Suppose we need the minimum optical phonon frequency of SrF2 (fluorite) to be 222.94 cm⁻¹, within 0.70 cm⁻¹. Calculations with PBEsol in Quantum ESPRESSO tell us which biaxial strain in the (001) plane achieves this. Calculations are available only at the following settings: -2.4, -1.6, -0.8 and 0 %.

The first run, at −0.8 %, gives 218.43 cm⁻¹. Since the result is too low and one point says nothing about the trend, we add a run at −2.4 %. It gives 228.05 cm⁻¹. A straight line through the last two runs reaches the target at about −1.55 %. The nearest available setting is −1.6 %, which gives 223.33 cm⁻¹. The result lies within the tolerance of the target value, so no further runs are needed.